I look among 9 crystals that contain nitrogen for one with a minimum direct gap of 1.03 eV within 0.10 eV, calculating each candidate in turn with G0W0@PBE in VASP. All structures come from an earlier relaxation with PBE.

For all candidates, the mean atomic mass is known in advance:

```
candidate    structure  mean atomic mass (u)
BN         zinc blende                 12.41
YScGa4N6            Cm                 41.40
AlBN2            P-4m2                 16.45
YSc2InN4          P4mm                 43.71
Ga2InN3           Imm2                 49.38
InBN2            P-4m2                 38.41
Sc2AlInN4         P2/m                 35.97
Y2Sc3GaN6           R3                 38.87
GaSbN2            P3m1                 54.87
```

My choice was guided by earlier results for crystals that contain nitrogen. In these, a higher mean atomic mass mostly comes with a smaller minimum direct gap.

1. For Ga2InN3, the first candidate, I get 1.17 eV.
2. Too high, so next comes GaSbN2 with a higher mean atomic mass of 54.87 u, giving 1.07 eV.

It matches the target of 1.03 eV, so the search ends with this crystal.